We searched for the strain along [100] under uniaxial stress that brought the minimum optical phonon frequency of Mg3ZnO4 (Pmmm) to 159.5 cm⁻¹, to within 0.5 cm⁻¹, using PBEsol calculations in VASP 6.6.1. Only a fixed set of settings was available for the simulations: -3, -2, -1 and 0 %.

A first calculation at 0 % yielded 150.6 cm⁻¹.

The first run had used the setting at one end of the range, and its value came out too low. That left only settings on one side, so the next run used -2 %, which gave 159.2 cm⁻¹.

The value was within the tolerance of the target, which ended the search after two runs.